The task is to pick out, from 12 crystals of space group P4/mmm, a crystal whose transverse speed of sound is 3.11 km/s within 0.07 km/s. Candidates are run one after another with PET-OMat-S in UPET. Earlier calculations already give the mean nearest-neighbour distance of every candidate. Listed below.

```
candidate	mean nearest-neighbour distance (Å)
TaMn6PtN2	2.076
AlCo5Si4	2.390
Ti2NbRu3	2.673
La2AlFeO6	2.064
Mn2FeNi	2.477
ZrCrN2	2.198
CrW2O9	1.908
HfNbRu4Si4	2.481
MnFeNi2	2.513
KScTi2O6	2.075
TaRu6W	2.719
Al6Ni3PtRu2	2.547
```

Guide for the search: among crystals of space group P4/mmm, the mean nearest-neighbour distance and the transverse speed of sound have mostly moved in opposite directions in earlier results, a larger mean nearest-neighbour distance going with a lower transverse speed of sound. Started with La2AlFeO6. Its transverse speed of sound comes out at 4.03 km/s. Since the last result is too high, tried Mn2FeNi (a larger mean nearest-neighbour distance, 2.477 Å) and got 3.69 km/s. Too high, so next a crystal with a larger mean nearest-neighbour distance: TaRu6W (mean nearest-neighbour distance 2.719 Å), which gives 3.13 km/s. This crystal meets the target of 3.11 km/s. Search ended after three runs.